A screen of crystals that contain chlorine for a target volume per atom

The target is a volume per atom of 20.8 Å³, within 0.6 Å³. The candidates are 12 crystals that contain chlorine. One candidate at a time is calculated with LDA in the unnamed plane-wave code.

Already known for all candidates is the mean atomic mass. It appears in the table.

```
candidate	structure	mean atomic mass (u)
BaHCl	P4/nmm	57.93
ZrCl4	P2/c	46.60
BiClO	P4/nmm	86.81
RbCl	CsCl type	60.46
Rb3ClO	Pm-3m	61.57
LiCl	rock salt	21.20
NaCl	rock salt	29.22
TlCl	rock salt	119.91
KCl	rock salt	37.27
RbCl	rock salt	60.46
CsPbCl3	cubic perovskite	89.29
SrCl2	fluorite	52.84
```

This search draws on earlier results for crystals that contain chlorine. In those, the volume per atom was mostly larger when the mean atomic mass was higher. The next candidate is chosen accordingly.

The search starts with CsPbCl3. The result is 33.6 Å³. This is above the target. The next candidate should have a lower mean atomic mass. The choice is NaCl (29.22 u), which gives 20.4 Å³. This is the crystal sought. The search stops after two runs.